At what share of In replaced by Al does the volume per atom of GaInAs2 (Cm) reach 23.6 Å³, within 0.1 Å³? Calculations with PBEsol in VASP are used to answer this. Runs can be performed only at 0, 33.3, 66.7 and 100 %.

The first calculation, at 100 %, yields 22.8 Å³.

The search began at the end of the range. That first value was too low. So the remaining settings all lie on one side. Next comes 33.3 %, which gives 24.5 Å³.

From the last two runs, a linear estimate puts the target at about 69 %. At 66.7 %, the nearest setting to this, the result is 23.6 Å³.

The result meets the target within the tolerance, and the search stops here, after three runs.